Among 12 crystals that contain aluminium, we look for a minimum direct gap of 4.13 eV, within 0.10 eV, by computing one candidate at a time with r2SCAN in GPAW. We relax all crystal structures with PBE before these calculations. The table below lists the mean atomic mass, which we know in advance for all candidates.

```
candidate                  mean atomic mass (u)
LiAlTe2 (R-3m)                             72.3
Al4SbAs3 (P-43m)                           56.8
Al2GaInP4 (P-42m)                          45.3
ScAlGaN3 (P3m1)                            30.6
AlInBN3 (P3m1)                             32.4
Al3As2P (P3m1)                             43.6
AlSb (wurtzite)                            74.4
Sc2AlGaO6 (R3)                             28.3
AlGa5In2N8 (P3m1)                          44.8
LaAlO3 (cubic perovskite)                  42.8
Al2GaInN4 (P3m1)                           36.8
La2ScAlO6 (P4/mmm)                         44.6
```

The choice of candidates follows a trend seen in earlier results for crystals that contain aluminium. In these, a higher mean atomic mass usually comes with a smaller minimum direct gap.

Our first calculation, for LiAlTe2, gives 0.98 eV.

The result lies below the target, which points to LaAlO3 with its lower mean atomic mass of 42.8 u. It yields 4.10 eV.

This crystal is therefore the one we look for, and the search ends.